To establish the strain along [001] under uniaxial stress at which the mean nearest-neighbour distance of MgZn2Se3 (Imm2) equaled 2.4817 Å to within 0.0005 Å, a series of r2SCAN calculations was run in VASP 6.6.1. Only the settings 0, +1.5, +3 and +4.5 % were available for the calculations.

The first run, at 0 %, gave 2.4708 Å. It is known that stretching a crystal usually moves its atoms apart. As the current value was too low, +3 % was tried next and yielded 2.4779 Å. A straight line through the last two runs reached the target at about +4.6 %. The nearest available setting, +4.5 %, gave 2.4818 Å. With this value within the tolerance, the search ended.